At which biaxial strain in the (10-10) plane does the mean nearest-neighbour distance of La2SeO2 (P-3m1) reach 2.5277 Å, within 0.0020 Å? I answer this with PBEsol calculations in VASP. My calculations cover -0.5, 0, +0.5 and +1 % and nothing else.

My first run is at +0.5 % and yields 2.5369 Å.

The value so far is too high. Since stretching a crystal usually moves its atoms apart, I moved to -0.5 %, which gave 2.5232 Å.

The last two runs, joined by a straight line, point to about -0.17 %. I take 0 % as the nearest setting and obtain 2.5309 Å.

The search ends without a match. The target, 2.5277 Å, falls between the results for the neighbouring settings -0.5 % and 0 %, and neither result is within the tolerance. My best run is 0 %, with 2.5309 Å. A linear estimate between the two gives about -0.21 %.